We look for the biaxial strain in the (0001) plane at which TiFeO3 (R-3) has a volume per atom of 10.79 Å³ (to within 0.03 Å³), using PBE in VASP. Runs can be performed at -2.4, -1.2, 0, +1.2 and +2.4 %, but not at any intermediate setting.

The first calculation, at 0 %, yields 10.52 Å³.

The result so far is too low. Since stretching a crystal usually gives it more volume, we move to +1.2 %, which gives 10.65 Å³.

A straight line through the last two runs reaches the target at about +2.5 %. The nearest available setting, +2.4 %, gives 10.77 Å³.

This is within the tolerance, so the search ends here after three runs.